Using UPET 0.3.1 with PET-OMAD-S, we search for the biaxial strain in the (001) plane at which Cs2Sn2Br3Cl3 (Pmm2) reaches a density of 3.841 g/cm³, within 0.010 g/cm³. Calculations are available only at the following settings: -2.4, -1.2, 0, +1.2 and +2.4 %.

Our starting point is 0 %, which gives 3.937 g/cm³. The value so far is too high. Since stretching a crystal usually lowers its density, the next setting should lie on the side this indicates, so we try +2.4 %. It gives 3.841 g/cm³. With this, the target of 3.841 g/cm³ is met within the tolerance, and the search is complete.